### Searching films that contain sulfur for a target ionisation energy

Target: an ionisation energy of 5.8 eV, within 0.1 eV. The candidates are 11 films that contain sulfur. Their ionisation energy is calculated one by one with PBEsol in Quantum ESPRESSO. Earlier calculations give the mean nearest-neighbour distance of each candidate. The table lists them.

```
candidate           crystal structure                    film  mean nearest-neighbour distance (Å)
Pb3Se2S(001)                     Immm                  12.8 Å                                 2.85
Mg2Si2SO5(100)                      –  12 Å, S at the surface                                 1.75
AlPS4(100)                        I-4                  11.1 Å                                 2.08
Ta3P3S2O13(100)                     –  10 Å, S at the surface                                 1.68
CaPbS2(11-20)                    R-3m                   6.1 Å                                 2.79
Cd3Te2S(10-10)                      –  12 Å, S at the surface                                 2.64
Pb2SeS(11-20)                    P3m1                   6.3 Å                                 2.68
Hg5SeS4(100)                    I-4m2                   6.3 Å                                 2.51
Zn2Cd3Se2S3(11-20)                R3m                   6.1 Å                                 2.38
CdS2(001)                        Pa-3                  15.7 Å                                 2.27
PbS(001)                    rock salt                   8.9 Å                                 2.86
```

The candidates are films that contain sulfur. For such films that contain sulfur, earlier results link a larger mean nearest-neighbour distance with a lower ionisation energy in most cases. The choice relies on this link.

The search starts with Cd3Te2S(10-10). The result is 5.5 eV. The result is too low. Next comes Hg5SeS4(100), with a smaller mean nearest-neighbour distance of 2.51 Å. Its value is 5.4 eV. With Hg5SeS4(100), the result drifted away from the target. So the mean nearest-neighbour distance is only a rough guide. The search goes on. Since the result was below the target, I moved to a smaller mean nearest-neighbour distance and took CdS2(001) (2.27 Å). This gave 4.9 eV. The value for CdS2(001) lies further off than before. Other things besides the mean nearest-neighbour distance matter. The search proceeds. Since the result falls short of the target, the next candidate has a smaller mean nearest-neighbour distance. I took Ta3P3S2O13(100) (1.68 Å) and obtained 6.2 eV. Linear estimate: the target lies at a mean nearest-neighbour distance of about 1.86 Å. Among those left, Mg2Si2SO5(100) is closest, with 1.75 Å. It gives 5.9 eV. That is the crystal looked for. No further candidates are needed.